### Determination of the biaxial strain in the (001) plane that yields a prescribed strain normal to the plane in ZrHfO4 (P2_1/m)

The biaxial strain in the (001) plane at which the strain normal to the plane of ZrHfO4 (P2_1/m) reaches 0.6 %, within 0.1 %, is sought here by calculations with PBEsol in VASP. The settings considered here are restricted to -1.6, -0.8, +0.8 and +1.6 %.

An initial run is made at +1.6 % and results in -1.2 %. It is known that a crystal that is stretched in a plane usually gets thinner across it. With the current value too low, the calculation was therefore repeated at -0.8 %, which yielded 0.6 %. The target is thus reached within the tolerance, and the search was completed after two runs.